# Finding the biaxial strain in the (0001) plane that gives Ga2B3AsN4 (R3m) a desired volume per atom

Suppose we need the volume per atom of Ga2B3AsN4 (R3m) to be 9.344 Å³, within 0.040 Å³. Calculations with PBE+D3(BJ) in VASP tell us which biaxial strain in the (0001) plane achieves this. Calculations are available only at the following settings: -1.2, 0, +1.2 and +2.4 %.

The first run, at 0 %, gives 9.462 Å³. With the result too high, we can rely on a simple physical fact: stretching a crystal usually gives it more volume. The setting that this suggests next is −1.2 %, and it gives 9.240 Å³. The two neighbouring settings −1.2 % and 0 % bracket the target of 9.344 Å³, and neither comes within the tolerance. The nearer result belongs to −1.2 % and equals 9.240 Å³. Drawing a straight line between the two results suggests that the target would be reached at about −0.6 %.